Here we look for the share of Si replaced by Sn at which the band gap of SiGe (zinc blende) equals 0.7 eV, within 0.1 eV, based on r2SCAN+SOC calculations in VASP 6.6.1. Each crystal structure had first been relaxed with PBEsol, and these calculations build on that. Runs are available only at the following settings: 0, 25, 50 and 100 %.

The search starts at 100 %, which gives 0.0 eV. A first run at the edge of the range gave too low a value. There is nothing further out to try, so the search moves inward to 50 %, which yields 0.2 eV.

Going the same way a bit further, the run at 25 % gives 0.4 eV. That moved in the right direction, though not far enough. The next run, at 0 %, gives 0.7 eV. That is within the tolerance, so the search ends here.